We want the biaxial strain in the (001) plane at which ZrRu (CsCl type) has a density of 8.75 g/cm³, within 0.04 g/cm³. To find it, runs are made with PBE in VASP. Runs are possible at -3, -1.5, 0, +1.5 and +3 % and at no other settings.

The first run, at -1.5 %, gives 9.31 g/cm³. The current value is too high. It is known that stretching a crystal usually lowers its density, so the appropriate next step is +1.5 %, for which the value is 8.96 g/cm³. A linear estimate from the last two runs puts the target at roughly +3.3 %. We therefore run at +3 %, the closest available setting, and obtain 8.77 g/cm³. That is close enough to the target to count, and the search ends here.